For HfSnO4 (Cmmm), the strain along [100] under uniaxial stress that gives a volume per atom of 12.838 Å³, within 0.020 Å³, is sought with optB88-vdW calculations in CP2K. Available settings for runs: -2.4, -1.2, 0, +1.2 and +2.4 %, and none in between.

The search starts at -1.2 % and gets 12.508 Å³.

It is known that stretching a crystal usually gives it more volume. With the current value too low, the next setting is 0 %, giving 12.615 Å³.

The last two runs, joined by a straight line, point to about +2.5 %. +2.4 % is the closest available and gives 12.839 Å³.

That meets the target of 12.838 Å³ within tolerance. The search stops here, after three runs.